Aim: find the biaxial strain in the (001) plane at which CdO (rock salt) has an in-plane stress of -5.30 GPa, within 0.50 GPa. The runs use LDA in CP2K. The set-up allows -2, -1, +1 and +2 % only, so any answer has to come from one of these.

First run at +1 %: 2.18 GPa.
Because more stretching needs more tensile stress, and the current value is too high, -2 % is the setting to try next. It gives -5.51 GPa.
That is within the tolerance of the target, so the search stops here after two runs.
Exactly -5.30 GPa would fall at about -1.92 %, interpolating between the runs.